The aim is to find the share of Ga replaced by In at which Ga3AlAs4 (P-43m) has a mean nearest-neighbour distance of 2.500 Å, within 0.005 Å. The runs use PBEsol in VASP. Calculations are available only at 0, 33.3, 66.7 and 100 %.

The search starts at 66.7 %. This gives 2.512 Å.
This exceeds the target. A second run is needed to find the direction. At 0 %, the value is 2.454 Å.
Since the target lies between the values at 0 % and 66.7 %, the next setting is 33.3 %. It yields 2.485 Å.
No available setting met the tolerance. The target of 2.500 Å lies between the results for 33.3 % and 66.7 %, but neither is close enough. The closer result came from 66.7 %, with 2.512 Å. A straight line between the two results reaches 2.500 Å at about 52 %.